## Which of the crystals of space group P31m has the wanted Young's modulus

The question was which of 8 crystals of space group P31m reaches a Young's modulus of 109.64 GPa within 5.00 GPa, and we answered it by calculating one candidate at a time with PBEsol in the unnamed code. The mean nearest-neighbour distance of every candidate is available from earlier calculations and is collected here.

\begin{tabular}{lr}
\hline
candidate & mean nearest-neighbour distance (Å) \\
\hline
LiAl3Ag2Te6 & 2.734 \\
MgZn2Cd3Te6 & 2.704 \\
Si2SnC & 2.006 \\
Zn5CdTe6 & 2.639 \\
GaIn5N6 & 2.067 \\
MgCd5SeS5 & 2.502 \\
ScIn5N6 & 2.128 \\
Al3Ga2InP6 & 2.374 \\
\hline
\end{tabular}

In earlier results for crystals of space group P31m, the Young's modulus was mostly lower where the mean nearest-neighbour distance was larger. The search uses this as a guide.

The search began with LiAl3Ag2Te6, with a result of 44.55 GPa. The value is below the target, and the next candidate therefore has a smaller mean nearest-neighbour distance. For Al3Ga2InP6, with 2.374 Å, the result is 112.17 GPa. This is within the tolerance, so the crystal sought has been found after two runs.